# Screening crystals that contain phosphorus for a target estimated Vickers hardness

This search covers 11 crystals that contain phosphorus. It seeks an estimated Vickers hardness of 5.2 GPa (tolerance 0.2 GPa) and calculates it with PBE in VASP 6.6.1 for one candidate at a time. Candidates and their formation energy, known from earlier calculations:

```json
[
  {"candidate": "Ga3AsP2", "structure": "P3m1", "formation energy (eV/atom)": -0.387},
  {"candidate": "GaIn2P3", "structure": "P3m1", "formation energy (eV/atom)": -0.265},
  {"candidate": "Al3AsP2", "structure": "Imm2", "formation energy (eV/atom)": -0.579},
  {"candidate": "Al3AsP2", "structure": "P3m1", "formation energy (eV/atom)": -0.575},
  {"candidate": "AlGa2In2P5", "structure": "R3m", "formation energy (eV/atom)": -0.355},
  {"candidate": "In3AsP2", "structure": "P3m1", "formation energy (eV/atom)": -0.229},
  {"candidate": "Ga6P5N", "structure": "P31m", "formation energy (eV/atom)": -0.358},
  {"candidate": "AlGa2P2N", "structure": "Cm", "formation energy (eV/atom)": -0.439},
  {"candidate": "GaInSbP", "structure": "Pmm2", "formation energy (eV/atom)": -0.155},
  {"candidate": "Ga4SbAs2P", "structure": "Cm", "formation energy (eV/atom)": -0.282},
  {"candidate": "GaIn5P6", "structure": "P31m", "formation energy (eV/atom)": -0.253}
]
```

Among crystals that contain phosphorus, a higher formation energy has mostly gone with a lower estimated Vickers hardness in earlier results, and the choice follows this.

1. The first candidate is Ga6P5N. Its estimated Vickers hardness comes out at 8.3 GPa.
2. Above the target. A higher formation energy is tried with GaInSbP (-0.155 eV/atom), which gives 4.3 GPa.
3. On a straight line through the last two points, the target lies near a formation energy of -0.201 eV/atom. In3AsP2 (-0.229 eV/atom) is nearest and yields 4.3 GPa.
4. Below the target. A lower formation energy is tried with Ga4SbAs2P (-0.282 eV/atom), which gives 5.8 GPa.
5. Joining the last two results by a straight line points to a formation energy of about -0.261 eV/atom. Among the rest, GaIn2P3, at -0.265 eV/atom, is closest. Its result is 5.3 GPa.

This crystal is the one looked for, found after five runs.